### Finding a crystal with the right mean nearest-neighbour distance among crystals that contain platinum

Our goal is to find, among 15 crystals that contain platinum, a crystal with a mean nearest-neighbour distance of 2.38 Å, to within 0.02 Å. The mean nearest-neighbour distance is calculated with PET-MAD-S 1.6 in UPET, one candidate at a time.

The mean atomic mass is known for each crystal on the list:

```
candidate        structure  mean atomic mass (u)
BaAlPt               P-6m2                 119.8
PtRh3           Cu3Au type                 126.0
AgPt                P4/mmm                 151.5
AgAu2Pt              F-43m                 174.2
CuAu2Pt3              C2/m                 173.8
NiPt2IrSi4              Pm                  94.2
CuPt2W              P4/mmm                 159.4
Cu3Pt           Cu3Au type                  96.4
PtSi             NiAs type                 111.6
Li3Pt                Fm-3m                  54.0
Pt2SiGe             P2_1/m                 122.7
La2Al3Ga3Pt4        P6/mmm                 112.4
BaInPt               P-6m2                 149.1
HfPtGe        half-Heusler                 148.7
CuPtAsS2            Cmc2_1                  79.5
```

We can use a trend from earlier results: among crystals that contain platinum, the mean atomic mass and the mean nearest-neighbour distance mostly rise together. So when the mean nearest-neighbour distance should be larger, we pick a candidate whose mean atomic mass is higher.

We start with AgPt, and its mean nearest-neighbour distance comes out as 2.81 Å.

The result exceeds the target, so a lower mean atomic mass is needed. CuPtAsS2 has 79.5 u and gives 2.30 Å.

A straight line through the last two results puts the target at a mean atomic mass of about 90.8 u. Of the crystals left, NiPt2IrSi4 comes closest with 94.2 u, and it gives 2.38 Å.

This is the crystal we were looking for, so the search ends here.